# Crystals of two elements selected by their band gap

One by one, 13 crystals of two elements are calculated with AM05 in Elk, with the goal of finding a band gap of 3.4 eV within 0.1 eV. All calculations start from crystal structures that were first relaxed with PBE. Each candidate's mean atomic mass, known beforehand, appears in the table below.

```json
[
  {"candidate": "RbI", "structure": "rock salt", "mean atomic mass (u)": 106},
  {"candidate": "CdS", "structure": "zinc blende", "mean atomic mass (u)": 72},
  {"candidate": "BeSe", "structure": "zinc blende", "mean atomic mass (u)": 44},
  {"candidate": "BAs", "structure": "zinc blende", "mean atomic mass (u)": 43},
  {"candidate": "AlPb", "structure": "R-3m", "mean atomic mass (u)": 117},
  {"candidate": "BaGe", "structure": "Cmcm", "mean atomic mass (u)": 105},
  {"candidate": "KH", "structure": "rock salt", "mean atomic mass (u)": 20},
  {"candidate": "InP", "structure": "rock salt", "mean atomic mass (u)": 73},
  {"candidate": "GaN", "structure": "wurtzite", "mean atomic mass (u)": 42},
  {"candidate": "SiSn", "structure": "rock salt", "mean atomic mass (u)": 73},
  {"candidate": "InN", "structure": "wurtzite", "mean atomic mass (u)": 64},
  {"candidate": "TiRu", "structure": "CsCl type", "mean atomic mass (u)": 74},
  {"candidate": "ZrO2", "structure": "fluorite", "mean atomic mass (u)": 41}
]
```

Within crystals of two elements, earlier results link a higher mean atomic mass to a smaller band gap in most cases, which offers a guide for the search.

We begin with SiSn, for which the calculation gives 0.0 eV. That falls short of the target, which points to a lower mean atomic mass. The next candidate is KH (20 u), and it yields 3.4 eV. This crystal is therefore the one being looked for, and the search stops.